## Pressure required for a target density of MoB2 (P6/mmm)

The pressure is sought at which MoB2 (P6/mmm) has a density of 7.65 g/cm³ within 0.02 g/cm³. Each run is a PBEsol calculation in the unnamed code. The accessible settings are limited to 0, 4, 8, 12 and 16 GPa.

Starting at 0 GPa gives 7.55 g/cm³. Because pressure raises the density, a value that is too low calls for a move to 4 GPa. That setting gives 7.64 g/cm³. This meets the target within the tolerance, and no further runs are needed.